This memo tracks a search through 10 crystals of space group I-42m for a mean nearest-neighbour distance of 1.990 Å, within 0.010 Å. Each candidate is run separately with MACE-MPA-0 in MACE.

We already have the mean atomic mass for all candidates, as shown in the table.

<table>
<tr><th>candidate</th><th>mean atomic mass (u)</th></tr>
<tr><td>SrSn2PbO6</td><td>62.8</td></tr>
<tr><td>LaTiAl2O6</td><td>33.7</td></tr>
<tr><td>LuScAl2O6</td><td>37.0</td></tr>
<tr><td>KGe2BiO6</td><td>48.9</td></tr>
<tr><td>CaSn2PbO6</td><td>58.1</td></tr>
<tr><td>ZrHf2TiO8</td><td>52.0</td></tr>
<tr><td>LaYSc2O6</td><td>41.4</td></tr>
<tr><td>NiP4C3</td><td>27.3</td></tr>
<tr><td>BaSn2PbO6</td><td>67.8</td></tr>
<tr><td>Zn2GaCuTe4</td><td>96.8</td></tr>
</table>

Earlier work on crystals of space group I-42m gives a useful rule of thumb: higher mean atomic mass, mostly larger mean nearest-neighbour distance. That is what steers the next pick. For the first candidate, BaSn2PbO6, the mean nearest-neighbour distance is 2.219 Å. Since the value is too high, we try KGe2BiO6, which has a lower mean atomic mass of 48.9 u. Result: 2.063 Å. A straight line through the last two results puts the target at a mean atomic mass of about 40.1 u. Of the crystals left, LaYSc2O6 comes nearest, at 41.4 u, and it gives 2.140 Å. LaYSc2O6 moved us further from the target, contrary to the rule of thumb. So mean atomic mass alone does not decide it, and we continue. Since the value is too high, we try NiP4C3, which has a lower mean atomic mass of 27.3 u. Result: 1.919 Å. Linear estimate from the last two results: a mean atomic mass of about 31.8 u. Among the candidates left, LaTiAl2O6 is closest (33.7 u) and gives 1.980 Å. This is the crystal we were looking for, so the search stops after five runs.